### Crystals that contain tantalum with a target density: a computational search

We search 9 crystals that contain tantalum for a density of 10.4 g/cm³, allowing a tolerance of 0.2 g/cm³. Each candidate is treated individually with VASP at the revTPSS level. The mean atomic mass of each candidate, already known, is listed below.

| candidate | mean atomic mass (u) |
|---|---|
| TiTaNbAl9 (Fmm2) | 47.0 |
| TaWSi2C4 (P3m1) | 58.6 |
| ZrTaC2 (R-3m) | 74.0 |
| ScTaPb2O6 (P4/mmm) | 73.6 |
| KNaTaNbO6 (F-43m) | 43.2 |
| Li2TaSbO6 (R-3) | 41.3 |
| TaNbN2 (P4/mmm) | 75.5 |
| Ta3Pd2 (I4/mmm) | 151.1 |
| HfTaSiC (R3m) | 99.9 |

Among crystals that contain tantalum, previous calculations indicate that a higher mean atomic mass generally accompanies a higher density, and the selection is made accordingly.

The first candidate is TaNbN2, with a calculated density of 11.6 g/cm³. The value lies above the target. The next candidate, TaWSi2C4, has a lower mean atomic mass of 58.6 u and gives 8.2 g/cm³. From a straight line through the last two results, a mean atomic mass of about 69.5 u is expected to meet the target. The remaining candidate nearest to this is ScTaPb2O6, at 73.6 u, giving 9.1 g/cm³. With the result too low, ZrTaC2 is selected for its higher mean atomic mass (74.0 u). Its calculated value is 10.3 g/cm³. This identifies the crystal sought, and no further candidates need to be examined.